**Search for a target electron affinity among films that contain tin**

Calculations with PBE in VASP were used to find which of 13 films that contain tin has an electron affinity of 4.867 eV, within 0.080 eV. We calculated one candidate at a time.

Previous calculations give the mean nearest-neighbour distance of all candidates. They are summarised in the table that follows.

```
candidate            crystal structure                    film  mean nearest-neighbour distance (Å)
CdSnO3(001)                       Pnma                   5.6 Å                                2.085
CsRbSnBr6(110)                   F-43m                   3.9 Å                                2.867
Sr2TiSnO6(100)                    I4/m                   8.5 Å                                2.057
La2SnS5(100)                      Pbam                   4.0 Å                                2.728
GeSnO4(100)                       Cmmm                  13.1 Å                                1.929
PtSnSe4(110)                      Imma                   5.4 Å                                2.503
SnPbTeS(11-20)                     R3m                   4.4 Å                                2.760
Sn2SbCl(11-20)                    R-3m                   9.0 Å                                2.871
Mg2Sn2TeSeC2(11-20)                  –  8 Å, Se at the surface                                2.278
CdSnSbP(11-20)                     R3m                   4.4 Å                                2.558
Ge2SnTe2Se(11-20)                 P3m1                   6.3 Å                                2.677
MgSnN2(11-20)                     P3m1                   5.2 Å                                2.021
Mg2Sn(111)                antifluorite                   3.9 Å                                2.887
```

Among films that contain tin, a larger mean nearest-neighbour distance mostly goes with a smaller electron affinity, according to earlier results. We use this to guide the search.

Sr2TiSnO6(100) was calculated first and gave an electron affinity of 3.682 eV. The value was too low. The next candidate, GeSnO4(100), has a smaller mean nearest-neighbour distance of 1.929 Å, and it gave 7.240 eV. A linear estimate from the last two results places the target near a mean nearest-neighbour distance of 2.014 Å. The closest remaining candidate is MgSnN2(11-20) (2.021 Å), which gave 4.823 eV. It is therefore the crystal that was looked for. The search required three runs.